## Determination of the share of Rb replaced by Cs at which Rb4CuIrC4 (P-3m1) attains a specified lattice parameter a

At which share of Rb replaced by Cs does the lattice parameter a of Rb4CuIrC4 (P-3m1) come to 5.5901 Å, to within 0.0100 Å? This is answered here by PBEsol calculations using VASP. The available settings are restricted to 0, 25, 50, 75 and 100 %.

The initial run is carried out at 25 % and gives 5.4633 Å. The value is below the target, and the direction of change is not yet known, so 50 % is tried next. It gives 5.5174 Å. A linear estimate from the last two results places the target near 84 %. The closest setting available is 75 %, which yields 5.5862 Å. The result agrees with the target, 5.5901 Å, to within the tolerance. The search is therefore stopped.